**Determination of the biaxial strain in the (11-20) plane at which NbCrCN (P3m1) attains a specified mean nearest-neighbour distance**

Calculations with PBEsol, carried out in VASP 6.6.1, were used to determine the biaxial strain in the (11-20) plane at which the mean nearest-neighbour distance of NbCrCN (P3m1) equals 2.0880 Å within 0.0007 Å. Calculations are available only at the following settings: 0, +1, +2 and +3 %.

The run at +2 %, the first of the series, gives 2.0931 Å.

As stretching a crystal usually moves its atoms apart, and the value obtained so far was too high, the search continued with +1 %. The result was 2.0884 Å. With 2.0884 Å at +1 %, the target of 2.0880 Å is met. In total, two runs were required.